Identifying a crystal with a given mean nearest-neighbour distance among crystals that contain indium

Among 8 crystals that contain indium, we look for a mean nearest-neighbour distance of 2.88 Å, allowing a tolerance of 0.03 Å. The mean nearest-neighbour distance is computed with PBE+U in VASP, one candidate at a time. The mean atomic mass of each candidate is already known and is listed below.

```
candidate   structure  mean atomic mass (u)
GaInCu2O4       P-3m1                  47.0
ScAlIn2O4       P-3m1                  45.7
NaMn2InSe4      I-42m                  70.4
YInCu2        Heusler                  82.7
CrInO3            R3c                  43.0
NaMn2InS4       I-42m                  47.0
NaMn2InTe4      I-42m                  94.8
InCuSeS            Cc                  72.3
```

The choice of the next candidate follows a tendency seen in earlier results for crystals that contain indium, where a higher mean atomic mass mostly goes with a larger mean nearest-neighbour distance.

The search begins with CrInO3. Its mean nearest-neighbour distance is 2.04 Å. This is too low, so a crystal with a higher mean atomic mass comes next: YInCu2, whose mean atomic mass is 82.7 u. It gives 2.88 Å. This crystal is therefore the one that was sought, and the search ends after two runs.